Among 16 crystals that contain nickel, we want one whose maximum zone-centre phonon frequency without LO shift is 399.0 cm⁻¹, within 3.0 cm⁻¹. The maximum zone-centre phonon frequency without LO shift is calculated for each candidate in turn, with EAM in LAMMPS 22 Jul 2025. The table gives the mean atomic mass of each candidate, which is known in advance.

```
candidate           mean atomic mass (u)
Fe7Ni3Pt4 (Pm)                      96.2
FeCo2Ni (I-4m2)                     58.1
Ni5Ag2 (C2/m)                       72.7
FeNi2Pt (R-3m)                      92.1
CoNiPdPt (Pmmm)                    104.8
Co3Ni4Ag (P2/m)                     64.9
Ni3Pd (Imm2)                        70.6
Al5Ni (R-3c)                        32.3
NiCu2Ag (I-4m2)                     73.4
FeNiPt2 (Pmmm)                     126.2
Fe5Co2Ni3 (P2/m)                    57.3
Fe3Ni4Pt (Pmmm)                     74.7
Fe2Ni2PdPt3 (Pmm2)                 115.1
NiPt (CsCl type)                   126.9
Fe4Co5Ni (P4/mmm)                   57.7
Fe7Co4Ni3 (Pm)                      57.3
```

For crystals that contain nickel, earlier results point to a trend: as the mean atomic mass goes up, the maximum zone-centre phonon frequency without LO shift mostly goes down. So a higher mean atomic mass suggests a lower maximum zone-centre phonon frequency without LO shift, and we pick accordingly.

The first candidate is Ni5Ag2, and its maximum zone-centre phonon frequency without LO shift comes out at 258.0 cm⁻¹.

Since the value is too low, we try Al5Ni, which has a lower mean atomic mass of 32.3 u. Result: 400.0 cm⁻¹.

The search is done, since this crystal is the match. Total: two runs.